We have 10 crystals of three elements. We want one with a minimum direct gap of 0.79 eV, give or take 0.10 eV. Each candidate is calculated in turn, using rev-vdW-DF2 in VASP 6.6.1. We already know the volume per atom of every candidate from earlier calculations. Here they are.

```
candidate          volume per atom (Å³)
W4Te7Se (Pm)                      24.89
Sb2S2O (C2/m)                     21.83
W2TeS3 (P3m1)                     19.61
CdSn5O6 (P4mm)                    18.07
WMo2Te6 (P3m1)                    25.58
BaSnF4 (P4/nmm)                   17.41
Pb2Bi2Se5 (P-3m1)                 29.12
Hf2TiS6 (P-3m1)                   20.94
ScHO2 (P2_1/m)                     9.02
MoTeSe (R3m)                      22.85
```

Here a rule from crystals of three elements helps. As the volume per atom goes up, the minimum direct gap mostly goes down in these crystals. We choose accordingly.

The first candidate is MoTeSe. Its minimum direct gap comes out at 1.28 eV.

Above the target, so the next candidate should have a larger volume per atom. W4Te7Se, at 24.89 Å³, gives 0.81 eV.

So this is the crystal that matches the target of 0.79 eV. The search ends.